Among 13 crystals that contain oxygen, we look for one with a minimum direct gap of 7.0 eV, to within 0.2 eV. Each candidate is calculated in turn with PBE0@PBE, using GPAW 26.7.0. For the structures themselves we relied on a previous relaxation with r2SCAN+D3(BJ). The following table shows the mean atomic mass, which is known for every candidate.

| candidate | structure | mean atomic mass (u) |
|---|---|---|
| MgSn5O6 | Cm | 59.49 |
| CaH2O2 | P-3m1 | 14.82 |
| MgSn5O6 | P4mm | 59.49 |
| Ga2Ge4O11 | P-1 | 35.64 |
| Hg2SO4 | P2/c | 71.03 |
| Al2Ge4O11 | P-1 | 30.62 |
| PbO | Pbcm | 111.60 |
| MgH2O2 | P-3m1 | 11.66 |
| TeH2O4 | P2_12_12_1 | 27.66 |
| MgSn3O4 | I4mm | 55.55 |
| H2SeO3 | P1 | 21.50 |
| Ge2CO2 | I-4m2 | 37.85 |
| MgSnO2 | P4mm | 43.75 |

We are guided by earlier results for crystals that contain oxygen, in which those with a higher mean atomic mass mostly show a smaller minimum direct gap.

The first candidate is MgSn3O4, and its minimum direct gap comes out as 3.2 eV. That is too low, so we turn to a crystal with a lower mean atomic mass: MgH2O2, whose mean atomic mass is 11.66 u. It gives 7.3 eV. A straight line through the last two results puts the target at a mean atomic mass of about 14.87 u. Of the remaining candidates, CaH2O2 comes nearest (14.82 u), and it gives 6.9 eV. That matches the target of 7.0 eV, so this crystal is the one sought.